### Looking among crystals of three elements for one with a given Debye temperature

Here the task is to pick, out of 9 crystals of three elements, one whose Debye temperature is 543.7 K, within 10.0 K. Each candidate is run separately with SevenNet-l3i5 in SevenNet 0.13.0. Earlier calculations give the volume per atom of every candidate, listed below.

```
candidate     structure  volume per atom (Å³)
Y2Si2S7            C2/m                 24.95
ZrAl6W             C2/m                 16.18
Si2Ge3Sn           Imm2                 24.01
CaIrS3             Cmcm                 19.01
Ge2SeS             R-3m                 21.57
CuPtSb     half-Heusler                 19.04
GaAlN2           P4/mmm                  9.12
NbVW2              C2/m                 15.92
TaSi2C3            Imm2                 11.63
```

Earlier results for crystals of three elements show that those with a larger volume per atom mostly have a lower Debye temperature, which helps guide the choice.

First up is GaAlN2, which gives 736.8 K.

That is too high, so a crystal with a larger volume per atom comes next: ZrAl6W, whose volume per atom is 16.18 Å³. It gives 341.9 K.

A straight line through the last two results puts the target at a volume per atom of about 12.57 Å³. Of those left, TaSi2C3 comes nearest (11.63 Å³), and it gives 484.6 K.

So the search ends without a match. Going by the results so far and the rule that guided the search, the crystal we want should have a volume per atom between 9.12 Å³ and 11.63 Å³, but none of the untried candidates lies in that window. The closest I got was TaSi2C3, at 484.6 K.